We are looking for a crystal with an effective electron mass of 0.14 mₑ, within 0.03 mₑ, among 10 crystals of three elements. The effective electron mass of each candidate is calculated with PBE in VASP, one by one. For the geometry, an earlier relaxation with PBEsol was used. From previous calculations, the candidates have these values of minimum direct gap:

```
candidate        minimum direct gap (eV)
Na4PbO4 (P-1)                       1.41
AlInO3 (R3)                         2.80
Sc3InN4 (C2/m)                      1.44
ZrSi2N4 (R3m)                       2.23
ZrTiO4 (I4_1/a)                     3.28
Sr3Nb2O8 (R-3m)                     4.43
Cd8SeS7 (P3m1)                      0.81
ScInN2 (P-3m1)                      1.16
Y2Si2O7 (C2/m)                      4.97
Ga5InN6 (R3)                        1.40
```

Earlier results for crystals of three elements offer a useful guide: those with a larger minimum direct gap mostly have a larger effective electron mass as well. Sr3Nb2O8 goes first, and its effective electron mass comes out at 0.44 mₑ. That is too high, so the next pick has a smaller minimum direct gap: ZrTiO4, at 3.28 eV. It gives 2.00 mₑ. ZrTiO4 breaks the rule of thumb. Its result lies further from the target, which shows that the minimum direct gap alone does not decide the outcome. To bring the value down, the search moves to a smaller minimum direct gap. With 0.81 eV, Cd8SeS7 is chosen, and it gives 0.12 mₑ. That matches the target of 0.14 mₑ, so this crystal is the one the search was after.